Ba2ZnMoO6 (Fm-3m): the pressure required for a given change in volume per atom

For Ba2ZnMoO6 (Fm-3m), the pressure was sought at which the change in volume per atom equals -8.827 %, within 0.300 %. The answer was obtained from PET-MAD-S 1.6+D3(BJ) calculations in UPET. Calculations are restricted to the settings 4, 8, 12 and 16 GPa, and no others can be run.

A value of -2.640 % was obtained from the first run, at 4 GPa.

Since the first run already used an extreme setting and its value came out too high, the search could only continue in one direction. The next run was made at 8 GPa, which gave -4.934 %.

A straight line through the last two results gives about 14.8 GPa for the target. The nearest available setting is 16 GPa, which gave -8.774 %.

At 16 GPa, the value of -8.774 % meets the target. The search took three runs.

The runs referred to above are summarised in the following table, in the order in which they were performed.

```
pressure (GPa)  change in volume (%)
4                             -2.640
8                             -4.934
16                            -8.774
```